### Ga4Se3S (P3m1): finding the biaxial strain in the (0001) plane that gives the wanted minimum direct gap

We want the minimum direct gap of Ga4Se3S (P3m1) to be 2.90 eV, give or take 0.07 eV. The setting we change is the biaxial strain in the (0001) plane. Each run is a PBE0@PBE calculation in GPAW. The structures used here come from an earlier relaxation with PBE+D3(BJ). Pick from -3.6, -2.4, -1.2 and 0 %. Those are the only settings we can run.

First run: at 0 %, we get 2.37 eV. The first run sat at one end of the settings, and the value was too low. There is nowhere to go but the other way. So the next run uses −2.4 %, which gives 3.02 eV. The target lies between the results at −2.4 % and 0 %. So the next run is at −1.2 %, between the two. It gives 2.69 eV. The settings −2.4 % and −1.2 % are neighbours, and the target of 2.90 eV lies between their results. Neither result is within the tolerance, though. The closest is −2.4 %, with 3.02 eV. A straight line between the two results reaches the target at about −2.0 %.